### Biaxial strain in the (111) plane as a route to a target volume per atom in RbF (rock salt)

To find the biaxial strain in the (111) plane that brings the volume per atom of RbF (rock salt) to 22.29 Å³ within 0.03 Å³, runs with PBEsol in VASP are made at several settings. Runs could be performed at 0, +0.8, +1.6 and +2.4 % and at no other settings.

At 0 %, the first run yields 22.06 Å³.

Here the value was too low, and stretching a crystal usually gives it more volume. The next setting chosen on that basis was +1.6 %, giving 22.38 Å³.

A straight line through the last two runs reaches the target at about +1.15 %. The nearest available setting is +0.8 %, which gives 22.22 Å³.

The search therefore ends without a match. Its closest result is 22.22 Å³, obtained with +0.8 %. The target of 22.29 Å³ lies between the results for +0.8 % and +1.6 %, and a straight line through them would reach it at roughly +1.15 %.